# Searching among crystals with the cubic Laves structure for a crystal with a chosen maximum zone-centre phonon frequency without LO shift

Calculations at the r2SCAN level in GPAW are used here to find, one by one, which of 13 crystals with the cubic Laves structure has a maximum zone-centre phonon frequency without LO shift of 216.43 cm⁻¹, within 8.00 cm⁻¹. Earlier calculations already provide volume per atom for all candidates, summarised in this table.

```
candidate,volume per atom (Å³)
ZrZn2,16.508
ScNi2,13.414
CdPd2,17.231
YAl2,20.171
NaCu2,15.333
Au2Pb,21.894
CaIn2,26.745
TaV2,15.061
CaGa2,20.500
SrPd2,20.333
YSn2,27.107
LuAl2,19.035
CaPt2,18.779
```

For crystals with the cubic Laves structure, earlier results indicate that maximum zone-centre phonon frequency without LO shift mostly falls where volume per atom is larger. The search uses this to pick candidates. A first calculation on ZrZn2 yields 267.64 cm⁻¹. Since the result is too high, LuAl2 is chosen next for its larger volume per atom of 19.035 Å³, and it gives 431.73 cm⁻¹. This moved away from the target. Clearly volume per atom is not the only factor, as LuAl2 shows, and the search continues. Since the result is too high, YSn2 is chosen next for its larger volume per atom of 27.107 Å³, and it gives 177.33 cm⁻¹. From the last two results, a straight line points to a volume per atom of about 25.866 Å³. Closest to that is CaIn2, with 26.745 Å³, which gives 191.44 cm⁻¹. Since the result is too low, Au2Pb is chosen next for its smaller volume per atom of 21.894 Å³, and it gives 183.17 cm⁻¹. The result for Au2Pb moved away from the target, against the rule of thumb, so volume per atom is not all that counts. The search goes on. Since the result is too low, SrPd2 is chosen next for its smaller volume per atom of 20.333 Å³, and it gives 214.23 cm⁻¹. This crystal is the one that was looked for, and the search ends here.